Among 10 crystals that contain scandium, the aim is one with a density of states near the Fermi level of 1.14 states/eV per atom, within 0.02 states/eV per atom. Candidates are calculated one after another with PBE in VASP 6.6.1. For each candidate, the mean nearest-neighbour distance is known from previous calculations:

<table>
<tr><th>candidate</th><th>structure</th><th>mean nearest-neighbour distance (Å)</th></tr>
<tr><td>ScGa2Mo</td><td>Pmm2</td><td>2.798</td></tr>
<tr><td>ScInCu2</td><td>Heusler</td><td>2.784</td></tr>
<tr><td>ScFeAu2O4</td><td>P-3m1</td><td>2.064</td></tr>
<tr><td>ScNb</td><td>WC type</td><td>3.066</td></tr>
<tr><td>ScRuBi2O6</td><td>R3</td><td>2.130</td></tr>
<tr><td>ScTaGe4</td><td>F222</td><td>2.698</td></tr>
<tr><td>ScAlAs2</td><td>R-3m</td><td>2.671</td></tr>
<tr><td>Sc2CuPbO6</td><td>P-6m2</td><td>2.051</td></tr>
<tr><td>MgSc2V2Cd</td><td>Cmmm</td><td>2.778</td></tr>
<tr><td>ScSn3N4</td><td>Pm-3m</td><td>2.403</td></tr>
</table>

Earlier results for crystals that contain scandium point to a rule that holds for most of them: a larger mean nearest-neighbour distance goes with a higher density of states near the Fermi level. The candidates were picked on that basis.

ScRuBi2O6 comes first. The calculation gives 0.47 states/eV per atom.

Since the value is too low, the next choice is ScNb, whose mean nearest-neighbour distance is larger at 3.066 Å. The result is 1.15 states/eV per atom.

So this crystal is the one that was wanted, and no further candidates need to be checked.